Among 8 crystals of space group P-6m2, one with a band gap of 1.6 eV, within 0.1 eV, is sought. Candidates are calculated one at a time with SCAN in GPAW. Geometries come from a prior relaxation with PBE+D3(BJ). The table gives the mean atomic mass, already known, for every candidate.

| candidate | mean atomic mass (u) |
|---|---|
| TiSeS | 53.0 |
| Al2SeS | 41.2 |
| MoPI | 84.6 |
| WMoTe2S2 | 99.9 |
| Ga2SeS | 62.6 |
| ReSeS | 99.1 |
| WMoSe2S2 | 83.6 |
| In2SeS | 85.2 |

The choice is guided by earlier results for crystals of space group P-6m2: where the mean atomic mass is higher, the band gap is mostly smaller.

The first candidate is TiSeS, with a band gap of 0.0 eV. Too low. Next is Al2SeS, whose mean atomic mass is lower at 41.2 u, giving 1.6 eV. This crystal meets the target 1.6 eV within the tolerance and ends the search after two runs.